Among 9 crystals of space group P-3m1, I looked for a minimum direct gap of 2.988 eV to within 0.100 eV, calculating one candidate at a time with PBEsol in the unnamed plane-wave code.

I started from earlier calculations, which provide the formation energy of every candidate, as listed below.

| candidate | formation energy (eV/atom) |
|---|---|
| LuScAl2O6 | -3.315 |
| GaInCu2O4 | -1.216 |
| Ba3ZrPb2O9 | -2.310 |
| Rb4TaGaF12 | -3.002 |
| Zr3SnPb2O9 | -2.449 |
| Li2AuCl3 | -1.144 |
| Ba3ZrTi2O9 | -3.275 |
| LaAl2BiO6 | -2.541 |
| Mg2SnO4 | -2.135 |

To pick the next candidate, I leaned on a pattern seen in earlier results for crystals of space group P-3m1: where the formation energy is higher, the minimum direct gap is mostly smaller.

1. First up is Zr3SnPb2O9, with a minimum direct gap of 2.158 eV.
2. Since the value is too low, I chose Ba3ZrTi2O9, with a formation energy of -3.275 eV/atom, which is lower. The result is 2.294 eV.
3. That is too low, so next comes a crystal with a lower formation energy: LuScAl2O6, with -3.315 eV/atom. It gives 4.094 eV.

After three runs, the search ends without a match. Going by the results so far and the rule I used to steer the search, the crystal I was after should have a formation energy between -3.315 eV/atom and -3.275 eV/atom. Yet none of the candidates I had not tried falls in that range. The closest I came was Ba3ZrTi2O9, at 2.294 eV.